A target Drude plasma energy among crystals of space group F222

Calculations with PBEsol in the unnamed plane-wave code are made, candidate by candidate, to find which of 15 crystals of space group F222 reaches a Drude plasma energy of 4.311 eV within 0.080 eV.

For each candidate, the volume per atom has been obtained in earlier calculations. The values are as follows.

| candidate | volume per atom (Å³) |
|---|---|
| ZrTiSi2Ge2 | 15.8 |
| HfTiSi4 | 14.8 |
| ZrTiSi4 | 15.1 |
| TiVSi2Ge2 | 13.9 |
| TiWSi2Ge2 | 14.3 |
| TiTaSi4 | 14.1 |
| TiMoSi4 | 13.5 |
| TiTaSi2Ge2 | 14.8 |
| WSiGe | 14.1 |
| TiNbSi2Ge2 | 14.9 |
| TiVSi4 | 13.1 |
| TiNbSi4 | 14.1 |
| TiSiGe | 14.6 |
| MoSiGe | 14.1 |
| HfTiSi2Ge2 | 15.6 |

Among crystals of space group F222, a larger volume per atom has mostly gone with a higher Drude plasma energy in earlier results. The choice of candidate is guided by this. The Drude plasma energy of HfTiSi2Ge2, taken first, comes out as 5.261 eV. As the last value lies above the target, TiTaSi2Ge2, with a smaller volume per atom of 14.8 Å³, follows. It yields 4.237 eV. The target of 4.311 eV is met, so this is the crystal that was looked for.